## Which of the crystals of space group P2_1/c has the wanted density

Which of 10 crystals of space group P2_1/c has a density of 2.164 g/cm³, within 0.040 g/cm³? The density is calculated with HSE06+D3 in VASP 6.6.1, one candidate at a time.

The mean atomic mass of every candidate is already known and is listed below.

| candidate | mean atomic mass (u) |
|---|---|
| C5Cl4 | 22.43 |
| H3C4O | 8.38 |
| SiTe2 | 94.43 |
| H2C5S2N2 | 14.02 |
| C5F4 | 15.12 |
| SiH3F | 10.02 |
| H2C4SN | 12.02 |
| P2S3 | 31.63 |
| H4CSN2 | 9.51 |
| MgH6C2 | 6.04 |

Among crystals of space group P2_1/c, a higher mean atomic mass mostly goes with a higher density, according to earlier results. We use this to choose the next candidate.

1. For the first candidate, MgH6C2, the calculation gives 1.208 g/cm³.
2. Since the value is too low, we choose P2S3, whose mean atomic mass is higher, at 31.63 u. Its result is 2.188 g/cm³.

Since this result lies within the tolerance, this crystal is the one sought.